Calculations with rev-vdW-DF2 in VASP are used to answer one question: at which biaxial strain in the (0001) plane does C (R-3m) reach a volume per atom of 8.553 Å³, within 0.040 Å³? The choice is restricted. Runs are possible at -2, -1, 0, +1 and +2 %, and not at values in between.

At 0 %, the starting point, the value comes out as 8.929 Å³. Here the result is too high. Since stretching a crystal usually gives it more volume, we can tell where to look rather than guess. The next run uses -1 %, and it yields 8.727 Å³. A linear estimate from the last two runs puts the target at about -1.9 %. The closest setting we can use is -2 %, and it gives 8.526 Å³. The result lies within the tolerance, so no further runs are needed.

The runs described so far are gathered below. Each row is one run, listed in the order in which it was made.

```json
[
  {"strain (%)": 0, "volume per atom (Å³)": 8.929},
  {"strain (%)": -1, "volume per atom (Å³)": 8.727},
  {"strain (%)": -2, "volume per atom (Å³)": 8.526}
]
```